How the biaxial strain in the (0001) plane is chosen to give Si3Ge2SnC2 (P3m1) a wanted density

At which biaxial strain in the (0001) plane does the density of Si3Ge2SnC2 (P3m1) come to 4.84 g/cm³, within 0.01 g/cm³? This is found out here by a series of calculations with LDA, carried out in GPAW 26.7.0. Calculations can be run only at the following settings: -2, -1, 0, +1 and +2 %.

The search is started at +2 %, where 4.54 g/cm³ is obtained. So far the result is too low. It is known that stretching a crystal usually lowers its density. Accordingly, +1 % is tried next, and 4.61 g/cm³ is obtained.

From the last two runs, a straight line gives about -2.3 % for the target. The closest available setting, -2 %, is chosen, and 4.84 g/cm³ is found. The required accuracy has been reached, and the search is finished with three runs.